# Pressure needed to reach a target minimum direct gap in AlAs (zinc blende)

At which pressure does the minimum direct gap of AlAs (zinc blende) reach 2.363 eV, within 0.030 eV? This is answered here by calculations with PBE in Elk 10.4.9. The data set covers the settings 0, 2, 4 and 6 GPa and no others.

A first calculation at 4 GPa yields 2.175 eV. Since the result is too low and a single run gives no direction, the next calculation is at 2 GPa. The result is 1.977 eV. The last two results, joined by a straight line, reach the target at about 5.9 GPa. Taking the nearest available setting, 6 GPa, gives 2.358 eV. This meets the target within the tolerance, and the search stops after three runs.